A wanted effective hole mass among crystals that contain antimony

The search is among 14 crystals that contain antimony. The target is an effective hole mass of 1.39 mₑ, within 0.06 mₑ. Calculations are made singly, with PBE in SIESTA 5.4.2. Relaxation of the structures was done beforehand, with PBEsol. Earlier calculations give the following values of minimum direct gap for the candidates.

```
candidate,structure,minimum direct gap (eV)
AlGa4Sb5,R3m,0.3
InAlSb2,F-43m,0.7
ZnCdSb2O7,Imma,0.7
Ca4BiSbO,I4mm,1.2
LaSc2SbO6,R32,1.1
AlGa4SbAs4,Cm,0.5
Sc2AlGaSb4,P3m1,0.7
MgGeSb2,Pna2_1,0.4
Al2Ga3InSb6,Cm,0.3
Ga6SbAsP4,Cm,0.9
YSb5O12,R-3m,3.2
BaCdSbF,P4/nmm,0.4
ScCdSbS4,I-4,1.4
Al6Sb5As,Pm,0.8
```

The choice is guided by earlier results for crystals that contain antimony. In these, a larger minimum direct gap mostly went with a larger effective hole mass. First, BaCdSbF is calculated. The result is 0.32 mₑ. The result is too low. A larger minimum direct gap is therefore sought. ScCdSbS4 is chosen (1.4 eV), and it gives 0.93 mₑ. The value is too low. The next candidate, YSb5O12, has a larger minimum direct gap (3.2 eV). For it, 1.41 mₑ is obtained. With this crystal, the search is complete after three runs.